Candidates are 11 crystals that contain lanthanum. Want formation energy at -0.857 eV/atom, within 0.100 eV/atom. r2SCAN in VASP 6.6.1, one at a time.

The table lists the mean nearest-neighbour distance for each candidate. These values come from earlier calculations.

```
candidate     structure  mean nearest-neighbour distance (Å)
LaYMgO4            I4mm                               2.0722
LaLuAl2O6         I-42m                               1.9912
LaTeF            P6_3mc                               2.7561
LaLuMgO4           Aem2                               2.0749
LaCuSO           P4/nmm                               2.3813
La3Pb        Cu3Au type                               3.5943
LaMgScO4           I4mm                               1.9814
LaY2AlO6         Pmn2_1                               1.9849
La2TiS2N2         P-6m2                               2.4243
LaTlSe2            R-3m                               3.1111
Ba2LaVCu2O8      P4/mmm                               2.0883
```

Earlier results on crystals that contain lanthanum: mean nearest-neighbour distance and formation energy mostly rise together. A larger mean nearest-neighbour distance usually means a higher formation energy. This guides which candidate to try.

LaMgScO4 first. Result: -3.299 eV/atom. Too low a result points to a larger mean nearest-neighbour distance, and La3Pb, at 3.5943 Å, is calculated next, yielding -0.494 eV/atom. The value is too high. With a smaller mean nearest-neighbour distance of 3.1111 Å, LaTlSe2 is next and gives -1.675 eV/atom. Search stopped. The results so far and the search rule say the wanted crystal should have a mean nearest-neighbour distance between 3.1111 Å and 3.5943 Å. No untried candidate falls in that range. Closest result: La3Pb, with -0.494 eV/atom.